The question is which biaxial strain in the (001) plane brings the strain normal to the plane of WMoO6 (Pm) to -2.7 %, within 0.3 %. Calculations with rev-vdW-DF2 in VASP 6.6.1 answer it. The available settings are -2, -1, +1 and +2 %. No others can be run.

At -1 %, the first result is 1.7 %. So far the result is too high. Since a crystal that is stretched in a plane usually gets thinner across it, the next setting is +2 %. It gave -2.8 %. This is within the tolerance. The search ends.